Using VASP 6.6.1 with r2SCAN, I looked for the biaxial strain in the (001) plane at which the mean nearest-neighbour distance of HfTi3C2N2 (Pmmm) came to 2.166 Å, allowing a deviation of 0.001 Å. The set of settings open to calculation was -1, -0.5, 0, +0.5 and +1 %, and nothing else.

At -1 %, the first result was 2.143 Å. With the result too low, I used the fact that stretching a crystal usually moves its atoms apart to pick the side of the next step. 0 % gave 2.154 Å.

A linear estimate from the previous two points gave about +1.09 %. I ran the nearest available setting, +1 %, which gave 2.165 Å. That was within the tolerance of the target, so the search stopped there.